## Control of phonon-limited resistivity at 300 K in Lu (hcp) by pressure

The objective is a phonon-limited resistivity at 300 K of 45.7 μΩ cm for Lu (hcp), to within 0.2 μΩ cm, by adjusting the pressure. Each run is an r2SCAN calculation in the unnamed code. Calculations are available only at the following settings: 0, 2, 4 and 8 GPa.

The first run, at 0 GPa, gives 50.9 μΩ cm.
The first run used the setting at one end of the available range, and its result was too high. Only settings on one side therefore remain, and the next run uses 4 GPa. It gives 46.2 μΩ cm.
As the last step was in the right direction but too small, the setting is advanced to 8 GPa. The result is 45.7 μΩ cm.
This is within the tolerance of the target, and the search ends.